### Setting the uniaxial stress of SiGeO4 (I4_1md) through the strain along [110] under uniaxial stress

At which strain along [110] under uniaxial stress does the uniaxial stress of SiGeO4 (I4_1md) reach 3.151 GPa, within 0.300 GPa? We answer this with rigid-ion Morse calculations in LAMMPS. Runs are possible only at -1, -0.5, +0.5 and +1 %.

The first run, at -0.5 %, gives -1.747 GPa.

The value so far is too low. Since more stretching needs more tensile stress, the next setting is +0.5 %. It gives 1.649 GPa.

Drawing a straight line through the last two results gives about +0.94 %. At +1 %, the nearest setting, the result is 3.310 GPa.

This is within the tolerance, so the search ends.